### Mean nearest-neighbour distance across crystals that contain mercury: finding a suitable candidate

Using PET-MAD-S 1.6 in UPET, we calculate the mean nearest-neighbour distance of 11 crystals that contain mercury one by one until we find a value within 0.0200 Å of 2.3608 Å.

Each candidate's mean atomic mass is known beforehand and appears in the table below.

```
candidate,structure,mean atomic mass (u)
LaHg,CsCl type,170
Hg2PbSeS2,P3m1,125
Ag2HgSnTe4,Fmm2,131
CdHgS2,C2,94
ZnHg3SeS3,Pm,105
Hg2As3I,C2/c,125
Cd3HgTe3Se,R3m,125
Ca3Hg3AsP2,P-62m,95
MgCdHg2Te4,Pmm2,131
Zn4HgTe5,R3m,110
Zn2HgS3,Imm2,71
```

We rely on a trend seen earlier for crystals that contain mercury: where the mean atomic mass is higher, the mean nearest-neighbour distance is mostly larger as well. This helps decide which candidate comes next.

1. First up is Cd3HgTe3Se, with a calculated mean nearest-neighbour distance of 2.7764 Å.
2. Since the value is too high, the next choice is CdHgS2, whose mean atomic mass of 94 u is lower. It yields 2.4360 Å.
3. To bring the value down toward the target, we try a lower mean atomic mass. Zn2HgS3, at 71 u, gives 2.3692 Å.

That meets the requirement, and this crystal is the one the search was after. The search took three runs.